### Finding the pressure at which GeBi2Te4 (R-3m) reaches a target mean nearest-neighbour distance

Find the pressure at which GeBi2Te4 (R-3m) has a mean nearest-neighbour distance of 3.0495 Å, within 0.0030 Å. The runs use rev-vdW-DF2 in VASP 6.6.1. We may compute the crystal at 0, 1.5, 3 and 4.5 GPa and at no other setting.

The first run, at 3 GPa, gives 3.0072 Å.
With the value too low and given that pressure usually brings the atoms closer together, the search moves to 1.5 GPa. Result: 3.0278 Å.
A straight line through the last two runs reaches the target at about -0.1 GPa. The nearest available setting is 0 GPa, which gives 3.0502 Å.
This matches 3.0495 Å within the tolerance, which ends the search.